Progress on a search of crystals of space group P6_3/mmc by mean nearest-neighbour distance

Among 9 crystals of space group P6_3/mmc, we want one with a mean nearest-neighbour distance of 2.5737 Å, accepting a deviation of up to 0.0200 Å. The candidates are run one by one with LDA in GPAW. To guide the choice, the table gives the mean atomic mass of every candidate, which we already have.

| candidate | mean atomic mass (u) |
|---|---|
| HgS | 116.3 |
| CaAuSb | 119.6 |
| HgSe | 139.8 |
| HgTe | 164.1 |
| TaSe2 | 113.0 |
| MoS2 | 53.4 |
| YMnO3 | 38.4 |
| Si | 28.1 |
| SrCuP | 60.7 |

Earlier results for crystals of space group P6_3/mmc show that those with a higher mean atomic mass mostly have a larger mean nearest-neighbour distance. We use this to guide the choice of candidates.

For the first candidate, HgSe, the result is 2.6213 Å.

The target lies lower, so we went to a crystal with a lower mean atomic mass: CaAuSb, at 119.6 u, which gives 2.8642 Å.

Against the rule of thumb, CaAuSb takes us further from the target. Clearly the mean atomic mass is not the only factor. Since the value is too high, we picked SrCuP, which has a lower mean atomic mass of 60.7 u. The result is 2.5909 Å.

That matches the target of 2.5737 Å within the tolerance, and the search ends after three runs.